Search for the share of Te replaced by S that gives GaSbTeSe2 (single layer) the wanted band gap

At which share of Te replaced by S does the band gap of GaSbTeSe2 (single layer) reach 0.55 eV, within 0.04 eV? This was determined with GLLB-SC calculations in GPAW. Before these calculations, the structures had been relaxed with PBEsol. Runs are restricted to 0, 33.3, 66.7 and 100 %.

Starting at 100 %, the calculation yields 1.16 eV.

Here the opening run sat at a limit of the range and came out too high. The search therefore turns to the remaining side, where 33.3 % gives 0.54 eV.

That is close enough to 0.55 eV, and the search concludes after two runs.